The lattice parameter c of Ta2Si (I4/mcm) depends on the pressure. Target: 5.0238 Å, tolerance 0.0060 Å. Each run is a PBEsol calculation in VASP 6.6.1. We can run at 0, 4, 8, 12 and 16 GPa and at no other setting.

Start at 0 GPa. Result: 5.0404 Å.

It is known that pressure usually shortens the lattice parameters. The value is too high, so 4 GPa is the next setting. It gives 5.0100 Å. The search ends without a match. 0 GPa and 4 GPa are neighbours, and their results bracket 5.0238 Å. Both miss the tolerance. The closest is 4 GPa at 5.0100 Å. Linear interpolation puts the target near 2.2 GPa.